We seek the pressure that brings the lattice parameter a of Li6Br3N (Fm-3m) to 8.39 Å, within 0.04 Å, using rSCAN calculations in VASP. The admissible settings are 0, 4, 8, 12 and 16 GPa, and no others.

Run 1 (12 GPa): 8.23 Å. The value so far is too low. Since pressure usually shortens the lattice parameters, the next setting is 8 GPa, on the side this indicates. It gives 8.39 Å. That meets the target of 8.39 Å within the tolerance, so no further run is needed.